You wanted to know which of the 8 crystals of space group P2_1 has a minimum direct gap of 7.45 eV, within 0.10 eV. Since the minimum direct gap has to be calculated for one candidate at a time, I ran them one after another with r2SCAN in GPAW 26.7.0. For each candidate, the volume per atom is known from earlier calculations. Here they are:

```
candidate  volume per atom (Å³)
SiGe4Sn                   24.05
SiCO4                     10.58
LiAgGeS3                  21.41
NaAgGeS3                  23.80
Ge4SnC                    19.99
KAgGeS3                   25.28
ZrHfO4                    11.64
YNbO4                     11.96
```

Among crystals of space group P2_1, a larger volume per atom has mostly gone with a smaller minimum direct gap in earlier results, which helped decide which candidate to try.

1. The first candidate was ZrHfO4, with a minimum direct gap of 4.33 eV.
2. The value fell short, so I went on to SiCO4, whose volume per atom of 10.58 Å³ is smaller. It came out at 7.44 eV.

That makes this crystal the one being looked for, and the search stops here.